In search of the right pressure: the density of Sb2TeSe2 (R-3m)

Calculations with rVV10, performed in the unnamed code, are used to locate the pressure at which Sb2TeSe2 (R-3m) has a density of 5.86 g/cm³, within 0.01 g/cm³. Within this study, a crystal can be computed at 0, 0.5, 1 and 2 GPa only.

At 0.5 GPa, the starting point, the calculation returns 5.93 g/cm³. It is well established that pressure raises the density. As the current result was too high, the setting 0 GPa was the sensible next choice, and it returned 5.85 g/cm³.

This meets the target within the tolerance, and two runs were needed in all. An interpolation between the calculated points places the exact value of 5.86 g/cm³ near 0.063 GPa.